For Pd (fcc), I searched for the share of Pd replaced by Pt that gives a density of 21.0 g/cm³ within 0.5 g/cm³, using PBE in VASP 6.6.1. The setting can only take the values 0, 25, 50, 75 and 100 %.

A first run at 25 % yields 13.9 g/cm³. The value is below target. To find the direction, a second run at 0 % gives 11.6 g/cm³.

Wrong direction. Going to the other side, at 50 %, gives 16.3 g/cm³. From a linear estimate the target lies at about 100 %, so next is 100 %, the closest available. It gives 20.7 g/cm³. That is close enough to 21.0 g/cm³ to be within the tolerance, so no further runs are needed.